Calculations with CHGNet 0.3.0 in the chgnet package were used to locate the biaxial strain in the (001) plane at which the mean nearest-neighbour distance of HfVO4 (Cmmm) came to 2.001 Å, within 0.003 Å. Only the settings -3, -1.5, 0, +1.5 and +3 % were available for the calculations.

The starting point was 0 %, with a result of 1.976 Å. The result was too low, so the next setting was taken on the side indicated by the relation that stretching a crystal usually moves its atoms apart. +3 % was then calculated, giving 2.001 Å. This value fell within the tolerance, so the search was concluded after two runs.